Target volume per atom for Fe2Pt3 (R-3m): a search over the biaxial strain in the (0001) plane

To find the biaxial strain in the (0001) plane for which the volume per atom of Fe2Pt3 (R-3m) is 13.493 Å³ (within 0.010 Å³), I ran a series of EAM calculations in LAMMPS 22 Jul 2025. Only -1.5, -1, -0.5 and 0 % can be used as settings.

The first run, at 0 %, gives 13.559 Å³. I found the value to be too high. As stretching a crystal usually gives it more volume, the next setting to try was -0.5 %, and it gave 13.495 Å³. The value is within the tolerance, so the search was complete after two runs.